Searching among crystals that contain indium for a target formation energy

Among 14 crystals that contain indium, a crystal is sought with a formation energy of -0.5416 eV/atom, within a tolerance of 0.0500 eV/atom. The formation energy of each candidate is calculated in turn with SevenNet-l3i5, using SevenNet 0.13.0. The mean atomic mass of each candidate, already known, is listed in the following table.

| candidate | mean atomic mass (u) |
|---|---|
| La6ZnInC2 (P4/mmm) | 103.77 |
| HfIn2Cu2SnO8 (Imm2) | 55.85 |
| Zr3Ti3In2C2 (P-4m2) | 67.09 |
| Al5InSb2As4 (Pmm2) | 66.08 |
| Sc2AlInN4 (P2/m) | 35.97 |
| GaInS3 (C2/m) | 56.14 |
| ScAlGaInO6 (Cm) | 35.25 |
| Al2GaInSb2AsP (Cm) | 73.49 |
| AlInHgSe2S2 (C2) | 80.64 |
| AlInAsP (Pmm2) | 61.92 |
| Ga5InSb3AsP2 (Cm) | 80.47 |
| InAgO2 (R-3m) | 63.67 |
| Sc2InN3 (C2/m) | 41.13 |
| AlGa4InN6 (P3m1) | 42.06 |

In earlier results for crystals that contain indium, the mean atomic mass and the formation energy mostly rise together, those with a higher mean atomic mass having a higher formation energy. This serves as a guide to the choice.

1. The search begins with Ga5InSb3AsP2, whose formation energy is calculated to be -0.2278 eV/atom.
2. This result is too high, so a crystal with a lower mean atomic mass is taken next: Al2GaInSb2AsP, with a mean atomic mass of 73.49 u. It gives -0.2588 eV/atom.
3. The result lies above the target. A candidate with a lower mean atomic mass is therefore selected, namely InAgO2, at 63.67 u, and its calculation yields -1.0591 eV/atom.
4. The last two results, joined by a straight line, point to a mean atomic mass of about 70.02 u. This is best matched among the remaining candidates by Zr3Ti3In2C2 (67.09 u), for which the value is -0.5761 eV/atom.

This crystal is therefore the one sought, and the search ends.